This memo describes a search for the strain along [010] under uniaxial stress at which Al2GaInSb3As (Pm) has a band gap of 0.425 eV, within 0.004 eV. Each run is a calculation with r2SCAN+rVV10 in VASP. The structures used here come from an earlier relaxation with r2SCAN. The available settings are limited to -2, -1, 0, +1 and +2 %, and no runs are possible between or beyond them.

Starting at 0 %, the calculation gives 0.396 eV.

That is below the target, but one point does not tell which way to go. A run at -2 % gives 0.342 eV.

Drawing a straight line through the last two results gives about +1.1 % for the target. The closest setting that can be run is +1 %. It gives 0.414 eV.

The direction was right, but the step was not large enough. A run further on, at +2 %, gives 0.427 eV.

That is within the accepted range of the target, so the search finishes here.

A complete record of the runs, kept in the order in which they were made, is given below.

| strain (%) | band gap (eV) |
|---|---|
| 0 | 0.396 |
| -2 | 0.342 |
| 1 | 0.414 |
| 2 | 0.427 |